We want the strain along [001] under uniaxial stress at which AlCuAgPt (Pmmm) has a volume per atom of 14.85 Å³, to within 0.01 Å³. To find it we run PET-OMat-S in UPET 0.3.1 at several settings. Calculations can be done at 0, +1.2, +2.4 and +3.6 %, and at no other setting.

Starting point: 0 %, which gives 14.75 Å³.

The value so far is too low. Since stretching a crystal usually gives it more volume, the next setting to try is +2.4 %, which gives 14.85 Å³.

This is within the tolerance, and the search is complete after two runs.